The task is to find the share of As replaced by P at which the lattice parameter c of Al4SbAs3 (Cm) reaches 7.175 Å, within 0.010 Å. Calculations with PET-OMat-S in UPET 0.3.1 answer it. The search is limited to 0, 33.3, 66.7 and 100 %. Runs cannot be made at any other setting.

The opening run uses 100 %. It yields 6.968 Å. No setting lies past the one used first. That first value was too low. The search can therefore move in one direction only. It moves to 66.7 %, which gives 7.039 Å. The last two runs define a straight line. It meets the target near 3 %. The run is made at 0 %, the nearest setting, and gives 7.180 Å. This lies within the tolerance. The search took three runs.